The task is to find, among 10 crystals that contain germanium, a crystal whose minimum direct gap is 0.69 eV, allowing a deviation of 0.10 eV. We calculate the candidates one after another with HSEsol in VASP 6.6.1. The crystal structures used here had previously been relaxed with PBE.

To guide the search we use the mean atomic mass, which is known for each candidate and shown in the following table.

| candidate | structure | mean atomic mass (u) |
|---|---|---|
| SiGe3O8 | C2/m | 31.16 |
| Li4SiGeSe6 | Cm | 50.19 |
| ZnGeP2 | I-42d | 49.99 |
| Ge2Sb2S5 | Cm | 61.01 |
| TiGe2SnO6 | Amm2 | 40.78 |
| Si3Ge7 | R3m | 59.27 |
| Hf2GeSnO8 | Cmm2 | 56.36 |
| ZrGeO4 | P2_1/c | 37.98 |
| ZrTiGe2O6 | Fm-3m | 38.03 |
| GeSnO4 | Pmn2_1 | 42.56 |

Within crystals that contain germanium, earlier results show that the minimum direct gap is mostly smaller when the mean atomic mass is higher. This observation guides the choice that follows. A first calculation is made for SiGe3O8. The result is 3.68 eV. We are above the target, so we look for a higher mean atomic mass. The choice falls on Si3Ge7, with 59.27 u, which gives 1.07 eV. This is too high, so we next choose a crystal with a higher mean atomic mass: Ge2Sb2S5, whose mean atomic mass is 61.01 u. It gives 0.75 eV. Since the value lies within the tolerance, this is the crystal we set out to find. In total the search required three runs.